Search over pressure for a target effective electron mass of H4C4NO (C2/c)

Calculations with HSE06+D3(BJ) in the unnamed plane-wave code were used to find at which pressure the effective electron mass of H4C4NO (C2/c) came to 1.34 mₑ, within 0.05 mₑ. Runs were possible only at 0, 1.5, 3 and 4.5 GPa.

The first run, at 0 GPa, gave 2.35 mₑ. Because the first run had already used an extreme setting and its value was too high, the search could only move in one direction. The next run used 1.5 GPa, which gave 1.76 mₑ. A straight line through the last two runs reached the target at about 2.6 GPa. The nearest available setting was 3 GPa, which gave 1.52 mₑ. A linear estimate from the last two runs put the target at about 4.1 GPa, so the next run was at 4.5 GPa, the closest setting available. It gave 1.37 mₑ. That value was close enough to 1.34 mₑ, and the search stopped there, having taken four runs.